# Which of the crystals that contain lead has the wanted maximum zone-centre phonon frequency without LO shift

Which of these 11 crystals that contain lead reaches a maximum zone-centre phonon frequency without LO shift of 375.86 cm⁻¹ within 10.00 cm⁻¹? Running them in turn with PET-MAD-S 1.6 in UPET 0.3.1.

The table lists the volume per atom for each candidate. These values come from earlier calculations.

| candidate | structure | volume per atom (Å³) |
|---|---|---|
| Si2Ge3Pb5 | Cm | 31.28 |
| PdSn2Pb2 | P2/c | 26.20 |
| HgPbSe2 | P3m1 | 34.62 |
| SnPb3Te2Se2 | Pmmm | 31.99 |
| RbPbI3 | Cmcm | 44.39 |
| Zr2HfPb3S9 | Cmmm | 25.22 |
| Pb2AsPS6 | C2/m | 21.25 |
| CsRbPb2I6 | P4/mmm | 50.87 |
| SiSn2Pb5 | P3m1 | 37.14 |
| HgPbF3 | R3c | 17.41 |
| TaPbS2 | P6_3/mmc | 22.06 |

For crystals that contain lead, a larger volume per atom mostly goes with a lower maximum zone-centre phonon frequency without LO shift. That is from earlier results. We use it to pick the next candidate.

First candidate: RbPbI3. Maximum zone-centre phonon frequency without LO shift: 109.19 cm⁻¹. Too low a result points to a smaller volume per atom, and TaPbS2, at 22.06 Å³, is calculated next, yielding 370.65 cm⁻¹. This is the crystal we were looking for. The search ends.